The aim is to find the share of Sc replaced by Hf at which Sc6FeSb2 (P-62m) has a lattice parameter c of 3.679 Å, within 0.010 Å. Method: PBE in SIESTA. Calculations can be done at 0, 16.7, 66.7, 83.3 and 100 % and at no other setting.

The first run, at 83.3 %, gives 3.651 Å. The result is too low, and a single run cannot tell which way to move. At 16.7 % it is 3.833 Å. A linear estimate from the last two runs puts the target near 73 %. The closest setting, 66.7 %, gives 3.685 Å. Close enough to the target. Search finished after three runs.